Finding the right pressure for a chosen lattice parameter b in RhRu (C2)

Calculations with r2SCAN, run in VASP, are used here to find the pressure that brings the lattice parameter b of RhRu (C2) to 4.6448 Å within 0.0040 Å. The search is confined to 0, 4, 8, 12 and 16 GPa, as these are the only settings at which runs can be made.

The first run, at 0 GPa, gives 4.6903 Å. The result so far is too high, and physics points the way: pressure usually shortens the lattice parameters. Moving accordingly to 4 GPa gives 4.6705 Å. A linear estimate puts the target at about 9.2 GPa. With 8 GPa as the closest available setting, the calculation returns 4.6516 Å. Heading the right way but not yet there, the next calculation goes on to 12 GPa. It returns 4.6335 Å. No available setting hits the target. Between the neighbouring settings 8 GPa and 12 GPa, the results bracket 4.6448 Å without either being close enough. Of the pair, 8 GPa comes nearest, at 4.6516 Å. Drawing a straight line between the two results suggests the target would be met at about 9.5 GPa.